Calculations with PET-MAD-S 1.6 in UPET are used to find the share of Ga replaced by Al that brings the volume per atom of Ga4Bi2SbP (I-42m) to 28.11 Å³, within 0.01 Å³. Calculations are available only at the following settings: 0, 25, 50, 75 and 100 %.

The search begins at 25 %, with a result of 27.96 Å³.

The value is too low. With only one run the direction is unknown, so a second run follows at 50 %, giving 28.03 Å³.

The last two runs, joined by a straight line, meet the target at about 79 %. The run at 75 %, the nearest available, gives 28.11 Å³.

The result meets the target of 28.11 Å³ within the tolerance, so no further run is needed. The search took three runs.

The complete sequence of runs is summarised below.

| share replaced (%) | volume per atom (Å³) |
|---|---|
| 25 | 27.96 |
| 50 | 28.03 |
| 75 | 28.11 |